The task is to pick from 12 crystals that contain cadmium the one whose formation energy is -0.6879 eV/atom, to within 0.0700 eV/atom. Each candidate in turn is calculated with PBE, using VASP 6.6.1.

From earlier calculations, the candidates have these mean nearest-neighbour distances:

| candidate | structure | mean nearest-neighbour distance (Å) |
|---|---|---|
| MgCdCo4O8 | F-43m | 1.95 |
| BaCaCd2O4 | P4/mmm | 2.35 |
| CdSb4 | P2_1/c | 2.88 |
| BaCdSbF | P4/nmm | 2.83 |
| Mn2ZnCdTe4 | R3m | 2.73 |
| CdS | P3_121 | 2.59 |
| Cd4CuAuSn4 | C2 | 2.77 |
| CdSi2GeO7 | C2 | 1.72 |
| Zn3CdSe2S2 | Fmm2 | 2.43 |
| CdHg4TeS4 | R3m | 2.61 |
| MgCd2Se3 | I-4m2 | 2.64 |
| Mg2Zn3Cd2O7 | R3m | 2.02 |

Earlier results for crystals that contain cadmium link the two properties: a larger mean nearest-neighbour distance usually means a higher formation energy. We use this to choose.

CdS is tried first. Its formation energy is -0.5201 eV/atom. The result exceeds the target, so a smaller mean nearest-neighbour distance is needed. Zn3CdSe2S2 has 2.43 Å and gives -0.7067 eV/atom. This crystal fits. No further candidate is needed.